Our target is a mean nearest-neighbour distance of 2.527 Å, with a tolerance of 0.020 Å. The candidates are 12 crystals of four elements. We compute their mean nearest-neighbour distances one by one with PET-MAD-S 1.6+D3(BJ) in UPET 0.3.1. We already have the mean atomic mass for each crystal. It is shown in the table.

```json
[
  {"candidate": "CuSbPCl", "structure": "P3m1", "mean atomic mass (u)": 62.93},
  {"candidate": "Al2InBP4", "structure": "P3m1", "mean atomic mass (u)": 37.94},
  {"candidate": "GeSnSe2S2", "structure": "C2/m", "mean atomic mass (u)": 68.90},
  {"candidate": "Al5SbAs3P", "structure": "Imm2", "mean atomic mass (u)": 51.24},
  {"candidate": "ZnCdTeSe", "structure": "Pm", "mean atomic mass (u)": 96.09},
  {"candidate": "AlSbAsP", "structure": "P3m1", "mean atomic mass (u)": 63.66},
  {"candidate": "YSc3Al2N6", "structure": "Pmm2", "mean atomic mass (u)": 30.15},
  {"candidate": "Zn4TeSeS2", "structure": "P3m1", "mean atomic mass (u)": 66.53},
  {"candidate": "Zn2GaCuS4", "structure": "I-42m", "mean atomic mass (u)": 49.03},
  {"candidate": "GaIn5Sb4P2", "structure": "Cm", "mean atomic mass (u)": 99.40},
  {"candidate": "AlB7P4N4", "structure": "Pmm2", "mean atomic mass (u)": 17.66},
  {"candidate": "ScAlGaN3", "structure": "Imm2", "mean atomic mass (u)": 30.61}
]
```

Earlier results for crystals of four elements show a trend. Those with a higher mean atomic mass mostly have a larger mean nearest-neighbour distance. We use this to guide the choice.

First we take Zn2GaCuS4. Its mean nearest-neighbour distance is 2.292 Å.

This is too low. So we choose a crystal with a higher mean atomic mass: GeSnSe2S2, with 68.90 u. It gives 2.513 Å.

That completes the search. The answer is GeSnSe2S2, at 2.513 Å, after two runs.